Finding a crystal with a target elastic constant C44 among crystals that contain nitrogen

Which of 12 crystals that contain nitrogen reaches an elastic constant C44 of 109.83 GPa within 7.00 GPa? I address this with PBEsol calculations in the unnamed code, one candidate after another.

I start from the formation energy values of the candidates, known from earlier calculations and collected in the following table.

```
candidate           formation energy (eV/atom)
Sc5InN6 (P-3m1)                          -1.68
AlWN2 (P-3m1)                            -0.75
Mg3ZnC4N8 (R-3m)                         -0.50
AlWCN (P3m1)                             -0.25
Nb4CN2 (I4/mmm)                          -0.99
GaIn2As2N (I-4m2)                        -0.03
LuTaN2 (P6_3/mmc)                        -1.69
HfTaN (P4/nmm)                           -0.86
HfMo3N4 (P-6m2)                          -0.67
Hf2TiMoN4 (I4/mmm)                       -1.48
ScAl2InN4 (P-42m)                        -1.08
Zr3HfN4 (I4/mmm)                         -1.92
```

Since earlier results for crystals that contain nitrogen mostly pair a higher formation energy with a lower elastic constant C44, I use the formation energy to pick which candidate to try.

For the first candidate, AlWN2, the calculation gives 201.38 GPa. The value lies above the target, so I select GaIn2As2N, with a higher formation energy of -0.03 eV/atom. I find 43.46 GPa. A linear estimate from the last two points gives a formation energy of about -0.33 eV/atom. I therefore calculate AlWCN, with -0.25 eV/atom the closest remaining, and get 31.99 GPa. Against expectation, AlWCN moves the result away from the target. The formation energy clearly does not tell the whole story. With the result below the target, I move to HfMo3N4, whose formation energy of -0.67 eV/atom is lower. The calculation gives 103.04 GPa. This crystal is the one sought, as its value is close enough to 109.83 GPa to meet the tolerance.